We seek the strain along [100] under uniaxial stress at which CoNi2Ru (Cc) attains a uniaxial stress of 2.25 GPa, within 0.60 GPa, using SevenNet-l3i5 calculations in SevenNet. Calculations are, however, available only at -2.4, -1.2, +1.2 and +2.4 %, so the answer must be drawn from these settings alone.

A first calculation at +2.4 % produces 4.85 GPa. Because more stretching needs more tensile stress, a value that is too high indicates which side of the range to explore. The next run, at +1.2 %, yields 2.65 GPa. The target of 2.25 GPa is thereby met to within the tolerance, and the search stops here.